My aim was a crystal with an effective hole mass of 1.80 mₑ, within 0.05 mₑ, chosen from 11 crystals that contain gallium. I calculated each candidate's effective hole mass in turn with AM05 in VASP 6.6.1. All structures were first relaxed with PBE, and the calculations start from those.

Before choosing, it helps to look at the band gap of the candidates, which earlier calculations have already supplied. The table below gathers them.

| candidate | band gap (eV) |
|---|---|
| Li4AlGa2InO8 (C2) | 2.84 |
| AlGa2B2P5 (R3m) | 0.67 |
| Al4GaAs5 (Imm2) | 1.35 |
| AlGa2As3 (Cm) | 0.48 |
| GaAgSeS (Pc) | 0.42 |
| Al2Ga2InAs5 (Cm) | 0.53 |
| YGa4N5 (Immm) | 0.35 |
| Li2GaInO4 (P-6m2) | 2.09 |
| GaAgSeS (C2) | 0.48 |
| Li2GaInO4 (C222_1) | 2.34 |
| Al2GaAs2P (Cm) | 1.43 |

Earlier results for crystals that contain gallium show that those with a larger band gap mostly have a larger effective hole mass, and I used this to guide my choice.

The search opens with AlGa2B2P5, whose effective hole mass turns out to be 0.30 mₑ. Since the value is too low, I chose Li4AlGa2InO8, with a band gap of 2.84 eV, which is larger. The result is 1.80 mₑ. With this, the search is over: this crystal is the one I was after.